# Locating the share of N replaced by C at which Zr7HfN8 (C2/m) reaches a target lattice parameter b

Calculations with PET-OMat-S in UPET 0.3.1 determine at which share of N replaced by C the lattice parameter b of Zr7HfN8 (C2/m) comes to 6.55 Å within 0.01 Å. The available settings are limited to 0, 37.5, 62.5, 75 and 100 %.

We start at 75 % and obtain 6.61 Å.

The result lies above the target, so we probe 37.5 % to see which way the value moves. This run gives 6.55 Å. This lies within the tolerance of the target, and the search ends here.